For CdTe (zinc blende), which pressure gives a density of 5.70 g/cm³? A result within 0.03 g/cm³ counts. We find out with PET-OMat-S in UPET 0.3.1. The calculations can be done at 0, 1.5, 3 and 4.5 GPa. No other settings are available.

At 0 GPa, the first run gives 5.48 g/cm³. The last value was too low. Since pressure raises the density, the right move is toward 3 GPa. The result there is 5.90 g/cm³.

From the last two runs, a linear estimate puts the target at about 1.6 GPa. We take 1.5 GPa, the closest available. It gives 5.69 g/cm³. Good, that is within the tolerance. No more runs are needed.